Finding the strain along [001] under uniaxial stress that gives SrFeCO2 (P4/mmm) a wanted maximum atomic spin moment

Question: at what strain along [001] under uniaxial stress is the maximum atomic spin moment of SrFeCO2 (P4/mmm) equal to 2.151 μB, within 0.007 μB? Method: PBE calculations with VASP 6.6.1. Keep in mind that runs can be done at -0.75, 0, +0.75 and +1.5 % and nowhere in between.

The first run, at 0 %, gives 2.103 μB.

The result lies below the target. A second run at +1.5 % shows which way to go: it gives 2.193 μB.

A linear estimate from the last two runs points to about +0.80 %, so we run at +0.75 %, the closest setting, and get 2.148 μB.

This meets the target within the tolerance, and the search ends.